Which of the films with (111) faces that contain chlorine reaches a wanted ionisation energy

I look among 9 films with (111) faces that contain chlorine for one with an ionisation energy of 6.078 eV within 0.050 eV, calculating each candidate in turn with PBEsol in VASP. The table gives the band gap of each candidate, taken from earlier calculations.

```
candidate      crystal structure                               film  band gap (eV)
Rb2TiCl6(111)              Fm-3m                              5.7 Å           2.29
Cs2HfCl6(111)              Fm-3m                             17.9 Å           4.17
Cs2SnCl6(111)              Fm-3m                             11.9 Å           2.79
Ca3Cl2F4(111)                  –             9 Å, Cl at the surface           5.61
Cs2TeCl6(111)              Fm-3m                             12.1 Å           2.66
Si4Cl(111)                     –  13 Å, H-capped, Cl at the surface           0.72
Rb2PdCl6(111)              Fm-3m                              5.7 Å           1.56
Si3Cl(111)                     –   9 Å, H-capped, Cl at the surface           0.81
Cs2TiCl6(111)              Fm-3m                             11.8 Å           2.32
```

I chose candidates with this in mind: among films with (111) faces that contain chlorine, earlier results show that the ionisation energy is mostly higher where the band gap is larger.

1. Cs2HfCl6(111) comes first, and its ionisation energy is 6.800 eV.
2. Since the value is above the target, I choose Cs2TeCl6(111), whose band gap is smaller at 2.66 eV. Its result is 6.061 eV.

This is the crystal I was looking for.